**Selecting a crystal with a target electron affinity from films that contain selenium**

We searched 10 films that contain selenium for a crystal whose electron affinity equals 3.04 eV to within 0.05 eV, calculating one candidate at a time with SCAN in VASP. The geometries used here were taken from earlier relaxations with PBEsol.

Previously calculated values of the band gap for the candidates are summarised below.

```
candidate           crystal structure   film  band gap (eV)
Ge3TeSeS(010)                      Cm  7.9 Å            0.9
PbSe(001)                   rock salt  9.2 Å            0.9
Zn4CdSe5(11-20)                   R3m  6.1 Å            2.2
LiBiTeSe(100)                  Pmn2_1  8.9 Å            0.6
GaInSeS(100)                   Pmn2_1  7.7 Å            1.4
Pb2SeS(11-20)                    P3m1  7.6 Å            1.7
Zn2Cd3Se2S3(11-20)                R3m  8.1 Å            2.2
SnPbTeSe(11-20)                   R3m  8.8 Å            0.9
SnSe(110)                   rock salt  4.2 Å            1.4
Mg2SeS(010)                      Pmmn  5.3 Å            3.0
```

Earlier results for films that contain selenium showed that those with a larger band gap mostly had a smaller electron affinity. This guided the choice of candidates.

For PbSe(001), the first crystal calculated, the result was 3.66 eV. The value was above the target. A crystal with a larger band gap, Pb2SeS(11-20) at 1.7 eV, was calculated next and yielded 3.07 eV. This crystal was therefore the one sought, and the search ended.